Which of 10 crystals that contain cadmium has a minimum direct gap of 1.470 eV, within 0.070 eV? The minimum direct gap is determined for one candidate at a time with GPAW using r2SCAN.

The formation energy of each candidate is known from earlier calculations and is listed in the following table.

| candidate | formation energy (eV/atom) |
|---|---|
| ScCdSbS (R3m) | -0.78 |
| BaSrCd4As4 (P-3m1) | -0.79 |
| Zn2CdS3 (Cmc2_1) | -0.94 |
| Zn2Cd2TeSeS2 (Amm2) | -0.75 |
| HfCdMoO6 (P312) | -2.42 |
| Mg2ZnCd3S6 (P2/m) | -1.01 |
| CdCu2SiTe4 (Ama2) | -0.21 |
| ZnCdTeSe (R3m) | -0.68 |
| Cd4TeSe3 (P3m1) | -0.69 |
| BeCd2SeS2 (P3m1) | -0.78 |

For crystals that contain cadmium, earlier results show that the formation energy and the minimum direct gap mostly move in opposite directions, with a higher formation energy usually coinciding with a smaller minimum direct gap, and the search made use of this.

The first calculation, for Cd4TeSe3, returns 0.548 eV. Because the last value is too low, Mg2ZnCd3S6 is chosen next for its lower formation energy of -1.01 eV/atom, yielding 1.437 eV. This value matches the target of 1.470 eV within the tolerance, so this crystal is the one sought.